### Searching crystals that contain nickel for a target mean nearest-neighbour distance

The question is which of 14 crystals that contain nickel has a mean nearest-neighbour distance of 2.41 Å, within 0.01 Å. I calculated candidates one at a time using r2SCAN in the unnamed code.

The table below lists the mean atomic mass of each candidate, which was already known.

```
candidate      structure  mean atomic mass (u)
Co3Ni3Ru             R3m                 64.85
CoNiMo2             Pmmm                 77.38
In3Ni2Ag            Cmmm                 94.95
LiNi8             I4/mmm                 52.94
Ni2AgSn          Heusler                 85.99
Ti4Ni3PdSi4           Pm                 48.86
NiMo2           fluorite                 83.53
FeNiCl4             Cmmm                 42.72
CoNiAsP            P-3m1                 55.88
Ni3Pd3Sn2             Pm                 91.59
NiPdSi             P-62m                 64.40
CoNi2Si6            Immm                 38.31
LuNi2        cubic Laves                 97.45
NiCu2Ag           I4/mmm                 73.41
```

Among crystals that contain nickel, a higher mean atomic mass has mostly gone with a larger mean nearest-neighbour distance in earlier results, so I let that guide which candidate to try.

First candidate: LuNi2, with 2.62 Å.

Too high. I moved to Co3Ni3Ru, whose mean atomic mass is lower at 64.85 u, and got 2.47 Å.

The linear estimate from the last two points gives a mean atomic mass of about 51.81 u. Of the remaining crystals, LiNi8 comes closest at 52.94 u, with 2.43 Å.

Drawing a straight line through the last two results points to a mean atomic mass near 46.98 u. I ran Ti4Ni3PdSi4, with 48.86 u, and got 2.40 Å.

That is close enough to 2.41 Å, so the search ends with this crystal.